Which of 16 aluminium-doped crystals has a maximum gap near the Fermi level of 4.747 eV, within 0.200 eV? To find out, the maximum gap near the Fermi level was calculated for one candidate after another with PBEsol in the unnamed code. For each of the candidates, the distance to the site's neighbours is known from previous calculations. These values are given below.

```
candidate	crystal structure	defect	mean distance to neighbours (Å)
ZnSiN2	I-42d	Al-doped, cell of 32 atoms	1.943
BeSnAsP	Cc	Al-doped, cell of 32 atoms	2.396
Th2SiGeO8	I-4m2	Al-doped, cell of 48 atoms	1.769
GeNi2O4	spinel	Al-doped, cell of 28 atoms	1.932
MnGa2Se4	I-4	Al-doped, cell of 35 atoms	2.421
LiGe2N3	Cmc2_1	Al-doped, cell of 36 atoms	1.869
HfSiO4	P2_1	Al-doped, cell of 24 atoms	1.749
Zn2SeS	P3m1	Al-doped, cell of 32 atoms	2.355
Mg5Zn2O7	C2/m	Al-doped, cell of 42 atoms	1.975
La2MgGeO6	R-3	Al-doped, cell of 40 atoms	1.904
GaInO3	P6_3/mmc	Al-doped, cell of 40 atoms	1.990
GaAgSe2	I-42d	Al-doped, cell of 40 atoms	2.406
GaAs	wurtzite	Al-doped, cell of 48 atoms	2.453
Si5GeN8	I-4	Al-doped, cell of 56 atoms	1.876
CsGeBr3	R3m	Al-doped, cell of 35 atoms	2.596
GaP	wurtzite	Al-doped, cell of 48 atoms	2.361
```

Earlier results for aluminium-doped crystals show that those with a larger distance to the site's neighbours mostly have a smaller maximum gap near the Fermi level, and this was used to guide the choice of candidates.

1. The first candidate is Al-doped Si5GeN8, and its maximum gap near the Fermi level comes out as 3.411 eV.
2. As this is too low, a crystal with a smaller distance to the site's neighbours was needed, and Al-doped Th2SiGeO8, at 1.769 Å, gives 4.399 eV.
3. The result falls short of the target, so Al-doped HfSiO4 was chosen for its smaller distance to the site's neighbours (1.749 Å). It gives 4.637 eV.

This is within the tolerance, so this crystal is the one that was being looked for.